Our goal is a band gap of 0.66 eV, within 0.05 eV, and the candidates are 9 films that contain bismuth. Each is calculated separately with PBE using GPAW.

The mean nearest-neighbour distance of every candidate is already known from earlier calculations, as the following table shows.

```
candidate            crystal structure                     film  mean nearest-neighbour distance (Å)
Li3Bi(0001)                   P6_3/mmc                   17.0 Å                                2.748
Ga2InBiAs2(11-20)                 P3m1                    4.3 Å                                2.547
Bi3Sb(010)                          Cm                    4.5 Å                                3.041
Na2Bi2TeS3(010)                     Cm                   10.4 Å                                2.712
PtBiTe(001)                      P2_13                   10.1 Å                                2.729
NaBiS2(11-20)                     R-3m                    8.1 Å                                2.635
Al3Ga3Bi2SbAs3(010)                 Cm                   12.8 Å                                2.551
Au3Sn8Bi4(001)                       –  10 Å, Bi at the surface                                2.851
Ga2BiSb(110)                     I-42d                    6.7 Å                                2.711
```

Since earlier results for films that contain bismuth show that a larger mean nearest-neighbour distance mostly goes with a smaller band gap, the mean nearest-neighbour distance of each candidate serves as a guide in choosing which one to try.

Taking Bi3Sb(010) first, we obtain 0.00 eV. That result is too low, so a crystal with a smaller mean nearest-neighbour distance comes next: Li3Bi(0001), whose mean nearest-neighbour distance is 2.748 Å. It gives 0.66 eV. With that, the search is over, since this crystal matches the target within the tolerance after two runs.